The task is to identify, among 14 crystals of space group C2/m, one with a Debye temperature of 590.84 K within 30.00 K. Calculations with PET-OMat-S in UPET are carried out for one candidate at a time. For all candidates the mean atomic mass is available in advance. The values are as follows.

```
candidate	mean atomic mass (u)
In2Ni3Sn2	91.9
V3CN2	32.1
FeCo2Ni	58.1
Ni5Pd2	72.3
Sc4AlN5	27.7
ZrHfTiN3	59.9
MnSb4	108.4
LiCrS2	30.8
Pb4TeSeS2	137.4
Ni3Sn2Bi2	118.8
Hf2TiVO8	48.6
TaNbRe2	161.6
W5Mo2	158.7
Ni3Ag2Sn2	89.9
```

The choice among the candidates draws on earlier results for crystals of space group C2/m, in which those with a higher mean atomic mass mostly have a lower Debye temperature.

The first candidate is FeCo2Ni, whose Debye temperature comes out as 433.66 K. As the value is too low, the search moved to a lower mean atomic mass, taking Sc4AlN5 (27.7 u). The outcome was 867.19 K. From a linear estimate through the last two points, a mean atomic mass of about 47.1 u is expected to meet the target. Hf2TiVO8, with 48.6 u, lies closest, and it gave 562.82 K. This identifies the crystal sought, and no further candidates need to be examined.